# Finding the biaxial strain in the (001) plane that gives VCo2MoSi2 (Pmn2_1) a desired strain normal to the plane

This section seeks the biaxial strain in the (001) plane at which VCo2MoSi2 (Pmn2_1) attains a strain normal to the plane of 0.537 %, to within 0.100 %, using PBEsol as implemented in VASP. Calculations are available only at -1.5, -0.75, +0.75 and +1.5 %, so the answer can be given only in terms of these settings.

The first run, at −1.5 %, gives 1.233 %. The present value is too high. Given that a crystal that is stretched in a plane usually gets thinner across it, the appropriate step is towards +0.75 %, and the run at that setting returned −0.574 %. The last two runs, joined by a straight line, suggest that the target lies at about −0.63 %. The next run therefore uses −0.75 %, the nearest setting available, and gives 0.603 %. No further calculation is required, as this result already lies within the tolerance.

The complete sequence of runs set out above is given in the table below, from the first calculation to the last.

| strain (%) | normal strain (%) |
|---|---|
| −1.5 | 1.233 |
| 0.75 | −0.574 |
| −0.75 | 0.603 |